Search among 11 crystals that contain aluminium for a band gap of 3.661 eV, tolerance 0.200 eV. Each candidate run separately with G0W0@PBE in VASP 6.6.1. Relaxation was done separately, with PBEsol. Candidates and their mean atomic mass, known in advance:

```
candidate     structure  mean atomic mass (u)
AlGaIn2SbAs3       Pmm2                    84
Al2GaInN4          P2/m                    37
YScAlInN4          Pmm2                    41
AlGa2N3            P3m1                    35
Sc2AlGaN4          P3m1                    30
AlGaF6              R-3                    26
Sc2AlN3          Cmc2_1                    26
LaAlO3            P-6m2                    43
YScAl2N4           Pmm2                    30
Al2SbAs          Pmn2_1                    63
YAlO3               R-3                    33
```

Among crystals that contain aluminium, earlier results link a higher mean atomic mass to a smaller band gap in most cases. The choice follows this.

Started with YScAlInN4. Got 2.397 eV.

Under target, so lower mean atomic mass next. Candidate YAlO3, mean atomic mass 33 u. Result: 6.664 eV.

From the last two results, a straight line points to a mean atomic mass of about 39 u. Ran Al2GaInN4 (37 u): 2.432 eV.

Linear estimate: mean atomic mass near 36 u. Nearest remaining candidate is AlGa2N3, at 35 u. Got 3.631 eV.

This is the one. We stop here.